Among 11 crystals of space group P4/mmm, the search looks for one whose phonon-limited resistivity at 300 K comes to 14.60 μΩ cm, give or take 1.00 μΩ cm, calculating candidates one by one with r2SCAN in the unnamed plane-wave code. What earlier calculations tell us about the Drude plasma energy of the candidates is summarised in this table.

| candidate | Drude plasma energy (eV) |
|---|---|
| Ti2RuMo | 6.62 |
| NbPtRu2 | 6.09 |
| MgZr2Ti | 3.51 |
| NiAuSn4 | 6.61 |
| Ta2WMo3 | 7.04 |
| AlRu2Si | 6.67 |
| AlGaRu2 | 7.42 |
| TaNb2Mo3 | 7.81 |
| Ti2CuMo | 4.80 |
| AlCuRh2 | 4.87 |
| V3W | 7.45 |

Earlier results for crystals of space group P4/mmm offer a useful guide: among them, a higher Drude plasma energy mostly goes with a lower phonon-limited resistivity at 300 K. That pattern shapes the choice of which candidate to try. The calculation begins with AlGaRu2 and returns 8.68 μΩ cm. Since the value is below the target, the search moves to a crystal with a lower Drude plasma energy, namely AlRu2Si (6.67 eV), which gives 5.73 μΩ cm. The result for AlRu2Si moved away from the target, against the rule of thumb, so the Drude plasma energy is evidently not all that counts. The search goes on. Since the value is below the target, the search moves to a crystal with a lower Drude plasma energy, namely NbPtRu2 (6.09 eV), which gives 11.56 μΩ cm. The result falls short, which calls for a crystal with a lower Drude plasma energy. The choice falls on AlCuRh2, at 4.87 eV, and the calculation gives 13.94 μΩ cm. This result is close enough to the target of 14.60 μΩ cm, which makes this crystal the one sought.